The density of states near the Fermi level of ReMoSe4 (single layer) is to reach 0.464 states/eV per atom, within 0.005 states/eV per atom, by a suitable choice of biaxial strain in its plane. Calculations with r2SCAN in GPAW 26.7.0 find it. All crystal structures had first been relaxed with PBEsol. Runs are possible only at -1.5, -0.75, 0, +0.75 and +1.5 %.

Start at 0 %: the result is 0.405 states/eV per atom. Too low. A single run does not tell the direction, so we try −0.75 % as well and get 0.386 states/eV per atom. The last two runs, joined by a straight line, meet the target at about +2.33 %. At +1.5 %, the nearest setting, the result is 0.463 states/eV per atom. The result meets the target 0.464 states/eV per atom within the tolerance, so no further run is needed.